## Finding the biaxial strain in the (0001) plane that gives Zn2Cd2SeS3 (P3m1) a chosen mean nearest-neighbour distance

The goal is a mean nearest-neighbour distance of 2.443 Å for Zn2Cd2SeS3 (P3m1), with a tolerance of 0.001 Å. We vary the biaxial strain in the (0001) plane and calculate each case with MACE-MPA-0 in MACE. Runs can only be made at 0, +0.5, +1 and +1.5 %.

The search begins at +1 %, and this run gives 2.449 Å. Here the result is too high. Since stretching a crystal usually moves its atoms apart, we can tell where to look rather than guess. The next run uses +0.5 %, and it yields 2.446 Å.

Following the straight line through the last two runs leads to about 0.00 %. So the next run is at 0 %, which yields 2.443 Å. This meets the target of 2.443 Å within the tolerance. The search took three runs.